Calculations with rev-vdW-DF2 in Quantum ESPRESSO 7.5 determine which pressure brings the minimum direct gap of ZnSnSeS (P-6m2) to 1.322 eV, within 0.060 eV. For this search, runs are limited to 0, 1, 2 and 4 GPa.

A first calculation at 0 GPa gives 1.435 eV.

The first run used the outermost setting and gave a value that is too high. Only settings on one side remain, so the next run uses 1 GPa. It gives 1.119 eV. Neither 0 GPa nor 1 GPa reaches the tolerance, although the target of 1.322 eV lies between their results and the two settings are neighbours. The search therefore ends without a match. Closest: 0 GPa, with 1.435 eV. By linear interpolation, the target would be reached at about 0.4 GPa.